Search among crystals of two elements for a given band gap

Question: which of the 13 crystals of two elements has a band gap of 1.2 eV, within 0.3 eV? The band gap is calculated with GLLB-SC in GPAW, one candidate at a time. Structures: relaxed with HSE06 before these calculations. The mean atomic mass of each candidate is already known:

```
candidate,structure,mean atomic mass (u)
TiO2,I4_1/amd,26.62
HgTe,P3_221,164.09
SiGe,wurtzite,50.36
Al2O3,R-3c,20.39
SiC,P6_3mc,20.05
Nb2O5,C2/m,37.97
SiC,P3m1,20.05
ZnS,P6_3mc,48.72
ZrO2,C2/m,41.07
YN,rock salt,51.46
HfSe2,Pca2_1,112.14
SiGe,P-6m2,50.36
GeC,zinc blende,42.32
```

Earlier results for crystals of two elements show that those with a higher mean atomic mass mostly have a smaller band gap. This guides the choice among the candidates.

1. For SiC (P3m1), the first candidate, the band gap is 3.0 eV.
2. Too high. Next candidate, higher in mean atomic mass: ZnS (48.72 u), with 3.6 eV.
3. The result for ZnS moved away from the target, against the rule of thumb. So mean atomic mass is not all that counts. The search continues. Since the last result is too high, the next candidate has a higher mean atomic mass: HfSe2, at 112.14 u, giving 1.6 eV.
4. Since the last result is too high, the next candidate has a higher mean atomic mass: HgTe, at 164.09 u, giving 1.4 eV.

The target is 1.2 eV, and this crystal meets it. Total: four runs.